The question is which isotropic strain brings the volume per atom of AlN (wurtzite) to 10.06 Å³, within 0.05 Å³. Calculations with PBE in the unnamed plane-wave code answer it. The set of possible settings is limited to -3, -2.4, -1.8, -1.2, -0.6 and 0 %.

At 0 %, the first result is 10.65 Å³.

The value so far is too high. It is known that a stretched lattice has more volume per atom. This points to −0.6 %. The run there gave 10.45 Å³.

Fitting a straight line to the last two points puts the target at about −1.77 %. The run at −1.8 %, the nearest option, gives 10.08 Å³.

This matches the target within the tolerance. The search ends here.